Screening of crystals of space group I-4m2 that contain selenium for a target effective hole mass

An effective hole mass of 0.137 mₑ, within 0.020 mₑ, is the target for a search among 12 crystals of space group I-4m2 that contain selenium. Each candidate is calculated in turn with PBEsol in Quantum ESPRESSO 7.5.

The table below lists the band gap of each candidate, taken from earlier calculations.

| candidate | band gap (eV) |
|---|---|
| Mg3Be2Se4S | 2.62 |
| Mg4CdSe3S2 | 1.97 |
| Be4CdSe3S2 | 1.97 |
| ZnCd4Se5 | 0.52 |
| Zn3Be2Se4S | 1.89 |
| Zn3Se2S | 1.43 |
| Be5SeS4 | 2.64 |
| Be2Cd3Se4S | 0.93 |
| Zn5SeS4 | 1.82 |
| Cd3Se2S | 0.58 |
| MgCd4Se5 | 0.78 |
| Zn4CdSe3S2 | 1.18 |

A trend is known from earlier results for crystals of space group I-4m2 that contain selenium: a larger band gap mostly goes with a larger effective hole mass. It is applied here to guide the choice. A value of 0.457 mₑ is calculated for the first candidate, Be5SeS4. As the last value lies above the target, Zn3Se2S, with a smaller band gap of 1.43 eV, follows. It yields 0.273 mₑ. A straight line through the last two results puts the target at a band gap of about 0.54 eV. Of the remaining candidates, ZnCd4Se5 comes nearest (0.52 eV) and gives 0.143 mₑ. This result is close enough to 0.137 mₑ, and the crystal is taken as the one sought. In total, three runs were made.